Among 11 crystals that contain calcium, I searched for one whose band gap is 1.84 eV to within 0.10 eV. Each candidate was calculated separately with revPBE in GPAW. I took the structures from an earlier relaxation at the PBEsol level.

The table below lists the mean atomic mass of each candidate, which was already known.

\begin{tabular}{lrr}
\hline
candidate & structure & mean atomic mass (u) \\
\hline
CaZrPd2Pb & Cmmm & 110 \\
CaY2Te4 & P2/m & 104 \\
CaZn3Cu2 & P6/mmm & 61 \\
CaLiNbSnO6 & F-43m & 35 \\
KCaNbPbO6 & F-43m & 48 \\
CaLiNbPbO6 & F-43m & 44 \\
CaY2Se4 & P2/m & 76 \\
CaZrO3 & P4mm & 36 \\
Ca2ZrHfO6 & P4/mmm & 45 \\
Ba2SrCaZr4O12 & I4/mmm & 48 \\
BaCaZr2O6 & P4/mmm & 46 \\
\hline
\end{tabular}

I guide the choice by a trend seen in earlier results for crystals that contain calcium: those with a higher mean atomic mass mostly have a smaller band gap. I started with CaZrPd2Pb and obtained 0.00 eV. To bring the value up, I picked CaY2Se4, with a lower mean atomic mass (76 u), and got 1.15 eV. From a straight line through the last two results, the target lies at a mean atomic mass of about 56 u. The run for CaZn3Cu2, the nearest remaining candidate at 61 u, gave 0.00 eV. Against the rule of thumb, CaZn3Cu2 moved away from the target. Since the mean atomic mass does not decide everything, I carried on. To bring the value up, I picked CaLiNbSnO6, with a lower mean atomic mass (35 u), and got 3.56 eV. To bring the value down, I picked KCaNbPbO6, with a higher mean atomic mass (48 u), and got 1.91 eV. This is the crystal the search was meant to find, and no further candidates need checking.